**Screening crystals that contain nitrogen for a given density**

The question here is which of 14 crystals that contain nitrogen has a density of 5.965 g/cm³, within 0.100 g/cm³. The density was calculated with SevenNet-0+D3(BJ) in SevenNet, for one candidate at a time.

The table below lists the mean atomic mass of each candidate, which is already known.

| candidate | structure | mean atomic mass (u) |
|---|---|---|
| TiSnN2Cl2 | Pmm2 | 44.2 |
| YAl3N4 | C2/m | 28.2 |
| ScGa6InN8 | R-3m | 43.1 |
| Ba3ZnN2O | P4/mmm | 74.5 |
| Hf5SiN8 | F-43m | 73.8 |
| HfTiBr2N2 | P2_1/m | 69.0 |
| ZnSiN2 | R3m | 30.4 |
| Mg4Hf2SiSnN8 | P1 | 44.6 |
| Al5Ga3N8 | P1 | 28.5 |
| Hf2Ti2Br3N4Cl | Pm | 65.3 |
| HfSi5N8 | F-43m | 30.8 |
| ZnSnN2 | P2_1/c | 53.0 |
| Al2GaInN4 | P-42m | 36.8 |
| Al2In4AsPN4 | Cm | 56.3 |

Among crystals that contain nitrogen, a higher mean atomic mass mostly goes with a higher density, according to earlier results. This guides which candidate to try next.

A first calculation for Al2In4AsPN4 gives 5.405 g/cm³. The result falls short of the target, which points to a crystal with a higher mean atomic mass. For Hf2Ti2Br3N4Cl, with 65.3 u, the value is 5.728 g/cm³. The linear estimate based on the last two results is a mean atomic mass of about 71.9 u. We therefore calculated Hf5SiN8, whose mean atomic mass of 73.8 u is the closest among those left, and obtained 10.043 g/cm³. Fitting a straight line to the last two results gives a mean atomic mass of about 65.8 u for the target. The next candidate is HfTiBr2N2 (69.0 u), the nearest one remaining, which gives 5.931 g/cm³. This crystal is the one we were looking for, and the search ends here.